### The transverse speed of sound across crystals that contain indium and a match to the target

The question was which of these 12 crystals that contain indium reaches a transverse speed of sound of 2.554 km/s, give or take 0.090 km/s. I worked through them one by one with PET-OMAD-S+D3(BJ) in UPET.

For each candidate, the volume per atom is known from calculations done before:

| candidate | structure | volume per atom (Å³) |
|---|---|---|
| Ga4InN5 | I-4m2 | 11.92 |
| Al2In3As5 | Imm2 | 25.14 |
| Al3GaIn2Sb2As4 | C2 | 25.65 |
| AlGa3InN5 | Cm | 10.24 |
| InCd2AgSe4 | I-42m | 26.81 |
| AlIn4As5 | R3m | 26.30 |
| GaIn2Sb3 | Imm2 | 31.29 |
| GaInSb2 | F-43m | 30.40 |
| Al2GaIn2As5 | R3m | 24.20 |
| ScInN2 | I4_1/amd | 11.61 |
| ScAl4InN6 | Cm | 11.55 |
| In6Sb2As3P | P31m | 28.72 |

The choice was guided by earlier results on crystals that contain indium: those with a larger volume per atom mostly have a lower transverse speed of sound.

For ScAl4InN6, my first calculation, I got 4.402 km/s.

That was too high. I tried InCd2AgSe4 next, with a volume per atom of 26.81 Å³, which is larger, and found 1.512 km/s.

Too low. Next I took Al2GaIn2As5, whose volume per atom is smaller (24.20 Å³), and got 2.446 km/s.

That was too low. I tried Ga4InN5 next, with a volume per atom of 11.92 Å³, which is smaller, and found 3.616 km/s.

I've now made four runs in total and found no crystal that fits. Given the rule I followed in choosing candidates, the results point to a volume per atom somewhere from 11.92 Å³ to 24.20 Å³, yet no remaining candidate sits in that interval. Al2GaIn2As5 came nearest, with 2.446 km/s.